# Selecting from crystals of space group P4/mmm by density

This search identifies, among 13 crystals of space group P4/mmm, a crystal whose density equals 14.625 g/cm³ within 0.400 g/cm³, calculating one candidate at a time (r2SCAN, the unnamed code). Each candidate's mean atomic mass is available beforehand:

| candidate | mean atomic mass (u) |
|---|---|
| Ba2ZrHfO6 | 64.04 |
| LiZnPt6 | 155.35 |
| WMoSi2Ge2 | 80.20 |
| Ba2NbFeO6 | 51.94 |
| NbPb2BiO6 | 81.23 |
| AgAu | 152.42 |
| AlRu2Si | 64.30 |
| BaSrZr2O6 | 50.34 |
| Ba3HfSn2O9 | 64.79 |
| NaTa3Zn2O10 | 53.54 |
| TaNbAl6 | 54.47 |
| KFeBr4 | 69.09 |
| HfNbV2N4 | 53.66 |

Guided by earlier results, in which crystals of space group P4/mmm with a higher mean atomic mass mostly show a higher density, the search proceeds accordingly.

First, AlRu2Si is calculated: 8.398 g/cm³. This is too low, so a crystal with a higher mean atomic mass follows: AgAu (152.42 u), giving 14.602 g/cm³. With this result, the crystal matching 14.625 g/cm³ is found.